It was to be determined which of 10 films that contain antimony has an ionisation energy of 4.877 eV within 0.050 eV. Candidates were calculated one after the other using the unnamed plane-wave code at the PBEsol level. The candidates are listed below together with their mean nearest-neighbour distance, taken from earlier calculations.

```
candidate          crystal structure    film  mean nearest-neighbour distance (Å)
AlIn2SbP2(100)                  Imm2  10.5 Å                                 2.50
In5Sb2AsP2(010)                   Cm   6.5 Å                                 2.61
Al4Sb3As(11-20)                  R3m   4.3 Å                                 2.54
Ga2InSb2As(11-20)               P3m1   6.5 Å                                 2.59
NaCdSb(010)                     Pnma  11.8 Å                                 2.95
Al2GaSb3(11-20)                 P3m1   8.7 Å                                 2.65
InCdSbS(11-20)                   R3m  11.0 Å                                 2.58
Al4GaSb5(11-20)                  R3m   4.3 Å                                 2.61
AlIn2Sb2As(100)                 Imm2   8.8 Å                                 2.59
Sr2MgSb2(100)                 Cmc2_1   9.5 Å                                 2.97
```

Among films that contain antimony, a larger mean nearest-neighbour distance has mostly been found together with a lower ionisation energy in earlier results. The choice of the next candidate is guided by this.

The calculations began with InCdSbS(11-20), whose ionisation energy came out as 4.940 eV. Since the last result was too high, a candidate with a larger mean nearest-neighbour distance was taken. For In5Sb2AsP2(010) (2.61 Å), 4.900 eV was obtained. This crystal meets the tolerance and is recorded as the result of the search, which required two runs.